Which of the crystals of space group P4/mmm that contain oxygen reaches a given elastic constant C11

We calculate the elastic constant C11 of 10 crystals of space group P4/mmm that contain oxygen one by one with PBEsol in the unnamed code until one reaches 301.64 GPa within 6.00 GPa. The table below collects the mean nearest-neighbour distance of every candidate from earlier calculations.

```
candidate  mean nearest-neighbour distance (Å)
NaLaTi2O6                                 2.08
Ba2TiRuO6                                 2.14
Ba2VInO6                                  2.12
SrZrAl2O6                                 1.98
Ca3ZnO4                                   2.21
SrAgO2                                    2.23
CaZrAl2O6                                 1.97
BaNaTa2O6                                 2.17
CaFeO2                                    2.03
MgZrAl2O6                                 1.95
```

Earlier results for crystals of space group P4/mmm that contain oxygen show that those with a larger mean nearest-neighbour distance mostly have a lower elastic constant C11. This guides the choice of candidates. For the first candidate, MgZrAl2O6, the calculation yields 417.04 GPa. This is too high, so we turn to a crystal with a larger mean nearest-neighbour distance: Ba2TiRuO6, with 2.14 Å, which gives 303.12 GPa. The value lies within the tolerance, so this is the crystal in question and no further candidates need checking.